Using VASP 6.6.1 with LAK, the ionisation energy is calculated for one of 8 films that contain aluminium after another, until one comes within 0.04 eV of 5.64 eV. Each crystal structure had first been relaxed with LDA, and these calculations build on that. From earlier calculations, the candidates have the following values of band gap.

```
candidate        crystal structure                     film  band gap (eV)
Al4As3P(10-10)                   –   14 Å, P at the surface          2.181
Al4As3N(10-10)                   –   14 Å, N at the surface          1.710
AlAs(10-10)               wurtzite                   13.8 Å          2.033
AlBAs2(11-20)                  R3m                   12.8 Å          0.544
Al2InSb2As(100)              I-4m2                    8.6 Å          0.946
AlIn2As2P(010)                  Cm                    8.3 Å          1.702
Al4SbAs3(10-10)                  –  14 Å, Sb at the surface          1.058
Sc2AlN3(001)                  Cmcm                    8.7 Å          1.303
```

For films that contain aluminium, earlier results point to a simple pattern: the band gap and the ionisation energy tend to rise together. A larger band gap mostly means a higher ionisation energy, and the choice follows from that.

1. The first candidate is Al4SbAs3(10-10), and its ionisation energy comes out as 4.54 eV.
2. Since the result is below the target, a crystal with a larger band gap comes next. AlAs(10-10), at 2.033 eV, gives 5.64 eV.

That is close enough to 5.64 eV, which makes this the crystal the search was after.